Among 11 crystals that contain magnesium, I want the one whose Debye temperature comes to 158 K within 10 K. The Debye temperature is calculated with PBEsol in VASP 6.6.1, candidate by candidate. For all candidates the mean atomic mass is known beforehand, as listed here:

| candidate | structure | mean atomic mass (u) |
|---|---|---|
| Mg3BiAs | C2/m | 71.4 |
| Mg3ZnS4 | P-43m | 33.3 |
| Na2MgF4 | I4/mmm | 20.9 |
| Rb2LuYMg8Sb8 | C2/m | 80.2 |
| Mg4SiSnO8 | P3m1 | 26.6 |
| MgHg2Te2S | P3m1 | 118.8 |
| LuYMgAl | F-43m | 78.8 |
| CaMg3Se4 | Pm-3m | 53.6 |
| Sr2MgSO6 | Fm-3m | 32.8 |
| YbMg2Sb2 | P-3m1 | 93.0 |
| Mg6SeS5 | P-62m | 32.1 |

My choice follows earlier results for crystals that contain magnesium, in which a higher mean atomic mass mostly came with a lower Debye temperature.

1. I start with Mg3BiAs: 224 K.
2. Too high, so next a crystal with a higher mean atomic mass: Rb2LuYMg8Sb8, at 80.2 u. It gives 254 K.
3. The result for Rb2LuYMg8Sb8 moved away from the target, against the rule of thumb, so mean atomic mass is not all that counts. I carry on. Since the value is too high, I pick YbMg2Sb2, whose mean atomic mass is higher at 93.0 u. Result: 251 K.
4. Since the value is too high, I pick MgHg2Te2S, whose mean atomic mass is higher at 118.8 u. Result: 152 K.

That is the one. I stop here.